### Screening of crystals that contain platinum for a specified degree of spin polarisation near the Fermi level

Which of the 13 crystals that contain platinum has a degree of spin polarisation near the Fermi level of 25 %, within 2 %? To answer this, candidates were calculated one after another with PBEsol in GPAW. For reference, the previously calculated volume per atom of each candidate is given in the table.

\begin{tabular}{lrr}
\hline
candidate & structure & volume per atom (Å³) \\
\hline
FeCoPtRh & Pmmm & 12.844 \\
MnNi2Pt & Pmm2 & 12.318 \\
PtReSb & half-Heusler & 19.411 \\
Fe2NiPt & Cmmm & 12.303 \\
Hf2CoPt3Si4 & C222 & 15.033 \\
MnPt5 & Cmmm & 14.726 \\
FeNi2Pt & Pmm2 & 12.042 \\
FeNi6Pt & P4/mmm & 11.188 \\
Co2NiPt & Pmmm & 11.803 \\
FeCo3Ni3Pt & P-4m2 & 11.225 \\
NiCuPt & P3m1 & 12.577 \\
MnGaNiPt & F-43m & 13.248 \\
Fe3Pt & P4/mmm & 12.511 \\
\hline
\end{tabular}

Earlier data for crystals that contain platinum suggest that the volume per atom and the degree of spin polarisation near the Fermi level vary in opposite directions: where the volume per atom is larger, the degree of spin polarisation near the Fermi level is mostly lower. The choice of candidates followed this pattern.

We began with Co2NiPt, for which the degree of spin polarisation near the Fermi level was calculated to be 70 %. The result lies above the target. The next candidate, Hf2CoPt3Si4, has a larger volume per atom (15.033 Å³) and gave 11 %. A straight line through the last two results places the target at a volume per atom of about 14.267 Å³. Of the remaining candidates, MnPt5 (14.726 Å³) comes closest, and it gave 24 %. As the value lies within the tolerance, this is the crystal sought, found after three runs.